Among 11 crystals of space group P-1, one with a formation energy within 0.100 eV/atom of −2.542 eV/atom is sought. Calculations are performed with PBEsol in VASP for a single candidate at a time.

Values of the volume per atom from earlier calculations are listed below for all candidates.

```
candidate  volume per atom (Å³)
BaSrCu2O4                 15.13
PdPtAs4                   19.45
ScV2GaO8                  10.12
WMoO6                     13.47
TaVS5                     18.28
Ta4S5O5                   23.26
La3GeI5                   39.06
Hf2SiSnO8                 11.08
CaC2                      15.48
Ba2LaRuO6                 15.31
MgAl4                     17.29
```

Since earlier results for crystals of space group P-1 show a higher formation energy mostly where the volume per atom is larger, the candidates are chosen with this in view.

Ta4S5O5 is calculated first. Its formation energy is −1.591 eV/atom. The value is above the target. A smaller volume per atom is therefore sought, and CaC2 (15.48 Å³) is calculated next, giving 0.066 eV/atom. Contrary to expectation, the result for CaC2 moves away from the target. Since the volume per atom does not account for everything, the search is continued. As the result exceeds the target, the next candidate should have a smaller volume per atom. ScV2GaO8, at 10.12 Å³, is chosen and yields −2.551 eV/atom. This crystal therefore meets the target of −2.542 eV/atom, and the search concludes after three runs.